# Dependence of the transverse strain of In2Au3 (P-3m1) on strain along [11-20] under uniaxial stress

The strain along [11-20] under uniaxial stress at which In2Au3 (P-3m1) attains a transverse strain of −0.38 %, within 0.05 %, is sought through calculations with PBE in VASP. The runs are restricted to -1, -0.5, +0.5 and +1 %.

At −1 % the result is 0.54 %. With the current value too high, the search moves to −0.5 %, because a crystal that is stretched in one direction usually shrinks across it. This setting gives 0.25 %.

By a straight line through the two latest runs, the target lies at about +0.59 %, so +0.5 % is next, giving −0.24 %. A linear estimate places the target at about +0.79 %. The run at the nearest setting, +1 %, yields −0.48 %. Between the neighbouring settings +0.5 % and +1 %, the result passes −0.38 %, but neither setting comes within the tolerance. +1 % comes closest, with −0.48 %. A linear estimate puts the target at about +0.79 %.